This search asks which of 13 crystals of two elements has an elastic constant C11 of 95 GPa to within 20 GPa. Candidates are calculated one by one with PET-OMat-S, using UPET. Earlier calculations give the volume per atom for every candidate, as listed here.

| candidate | structure | volume per atom (Å³) |
|---|---|---|
| AgMo3 | Pm-3n | 16.024 |
| TaSe4 | P4/mcc | 22.847 |
| Mn3Co5 | Im-3m | 11.617 |
| LiHf2 | I4/mmm | 20.707 |
| SiPb3 | P6_3mc | 36.714 |
| NiRu11 | P-6m2 | 13.575 |
| ScCu | CsCl type | 17.172 |
| Nb3Cu | Cu3Au type | 16.876 |
| NbP | WC type | 16.210 |
| Fe4P | P-43m | 13.729 |
| Nb2V | I4/mmm | 16.744 |
| Co2Mo | P6_3/mmc | 12.008 |
| SrB6 | Pm-3m | 10.549 |

Among crystals of two elements, a larger volume per atom has in earlier results mostly gone with a lower elastic constant C11, and we use this to pick the next candidate. The search begins with AgMo3. Its calculated elastic constant C11 is 340 GPa. We need a lower value, so we choose TaSe4 with its larger volume per atom of 22.847 Å³. It gives 91 GPa. This is the crystal we were after, which ends the search after two runs.